A search over the share of Pb replaced by Sn for a target density in MgPbSeS (R3m)

Here I looked for the share of Pb replaced by Sn that gives MgPbSeS (R3m) a density of 4.82 g/cm³, allowing a deviation of 0.09 g/cm³. All runs used PBE in VASP 6.6.1. Keep in mind that we can only run the calculations at 0, 33.3, 66.7 and 100 %, so the answer has to be one of those settings.

The first run, at 0 %, gives 5.96 g/cm³. Starting at an extreme setting has a useful consequence here: the value was too high, so every remaining candidate lies on the same side. The next run used 66.7 % and returned 5.03 g/cm³. Still not there, although the change went the right way. The next setting is 100 %, further on, and it gives 4.56 g/cm³. Between 66.7 % and 100 % there is no setting left to try, and neither result is within the tolerance of the target. The target, 4.82 g/cm³, lies between them. The nearest result is that of 66.7 %, 5.03 g/cm³, and a linear interpolation puts the crossing at about 82 %.